I had 12 crystals that contain potassium and wanted one with a minimum direct gap of 2.76 eV, give or take 0.10 eV. Using HSE06@PBE in GPAW, I calculated the minimum direct gap for one candidate after another. The atomic positions and cells had been relaxed with PBE before I ran these calculations. Each candidate's mean atomic mass was available before the search:

| candidate | mean atomic mass (u) |
|---|---|
| K3P (P6_3/mmc) | 37 |
| KLuTeSe (Pmm2) | 105 |
| KNaH2S2 (Pm) | 21 |
| KSrZrBiO6 (F-43m) | 52 |
| KAgBr2 (P4/mmm) | 77 |
| K8Te3Se (Pm-3m) | 65 |
| K2PdAs2 (Cmcm) | 67 |
| KS (P-62m) | 36 |
| K2SnF6 (P-3m1) | 35 |
| KLaSn2O6 (P4/mmm) | 51 |
| KAuTe5 (Ibam) | 125 |
| KAs4IO6 (P6/mmm) | 47 |

To pick the next candidate, I leaned on a pattern seen in earlier results for crystals that contain potassium: where the mean atomic mass is higher, the minimum direct gap is mostly smaller.

First up is KAgBr2, with a minimum direct gap of 1.85 eV.

Falling short of the target, I turned to a crystal with a lower mean atomic mass, K8Te3Se at 65 u. It gives 2.79 eV.

That meets the target of 2.76 eV, so this crystal is the one.